The question is which of 10 crystals that contain antimony has a mean nearest-neighbour distance of 2.67 Å, within 0.03 Å. The mean nearest-neighbour distance is calculated for one candidate at a time with MACE-MPA-0 in MACE 0.3.16.

The mean atomic mass of each candidate is already known and is listed in the following table.

| candidate | structure | mean atomic mass (u) |
|---|---|---|
| In4Sb2AsP | Pm | 101 |
| AlGa4Sb2As3 | Cm | 77 |
| Y2Pt2BiSb | R3m | 150 |
| AlGa3SbP3 | P3m1 | 56 |
| Al4Ga2SbAs4P | C222 | 58 |
| NiSbO3 | R3c | 46 |
| GaBSbN | Pmn2_1 | 54 |
| Sc5CoSb3 | P6_3/mcm | 72 |
| La3Sb5O12 | I-43m | 61 |
| K2HfSb2S6 | P-3 | 63 |

Within crystals that contain antimony, those with a higher mean atomic mass have in earlier results mostly shown a larger mean nearest-neighbour distance. The next candidate is chosen with this in mind. For GaBSbN, the first candidate, the calculation gives 1.84 Å. The result falls short of the target. The next candidate is therefore Y2Pt2BiSb, whose mean atomic mass is higher at 150 u. Its result is 2.85 Å. This is too high, so a crystal with a lower mean atomic mass is taken next: In4Sb2AsP, with a mean atomic mass of 101 u. It gives 2.67 Å. This is the crystal that was looked for, and the search stops here.